## Finding a crystal with a chosen work function among sheets that contain chlorine

Calculations with PBE+D3(BJ) in VASP are made for one candidate after another, to find which of 13 sheets that contain chlorine has a work function of 3.866 eV within 0.080 eV.

The mean nearest-neighbour distance of every candidate is known from previous calculations and is tabulated as follows.

```
candidate                     form  mean nearest-neighbour distance (Å)
YCl                       3 layers                                 2.76
ZrCl       turned 180°, Cl over Zr                                 2.63
VClO                      2 layers                                 2.08
Sc5Cl8                    2 layers                                 2.53
TiClO                 single layer                                 2.13
Sc4CCl4O              single layer                                 2.39
TiCl3                     2 layers                                 2.41
Ca2FeClO3             single layer                                 2.18
RuCl2O                    2 layers                                 2.11
Nb3Cl8                    3 layers                                 2.47
VCl3                      2 layers                                 2.37
Mg3CuCl8                  2 layers                                 2.47
NbBiCl                    2 layers                                 2.70
```

Within sheets that contain chlorine, earlier data show that crystals with a larger mean nearest-neighbour distance mostly have a smaller work function. This is used to direct the search. The first candidate is RuCl2O, whose work function comes out as 5.688 eV. Since the result is too high, ZrCl is chosen next for its larger mean nearest-neighbour distance of 2.63 Å. The result is 3.832 eV. This matches the target of 3.866 eV within the tolerance, so the search is complete.